The task is set for BaHfGa2O6 (I-42m). At which pressure does its volume per atom come to 11.93 Å³, within 0.03 Å³? Calculations with PET-OMat-S in UPET 0.3.1 are used to answer this. Only the settings 0, 1.5, 3, 4.5 and 6 GPa are available for runs.

The search is started at 0 GPa. The result is 12.01 Å³. 3 GPa is chosen next. The reason is that the current value is too high and pressure lowers the volume per atom. The run at 3 GPa gives 11.75 Å³. The last two runs are joined by a straight line. It meets the target at about 0.9 GPa. At 1.5 GPa, the nearest setting, 11.88 Å³ is found. Between 0 GPa and 1.5 GPa, no further settings are available. The target of 11.93 Å³ falls between their results, but neither is within the tolerance. The closer value, 11.88 Å³, is given by 1.5 GPa. By a straight line between the two results, the target would be reached at about 0.9 GPa.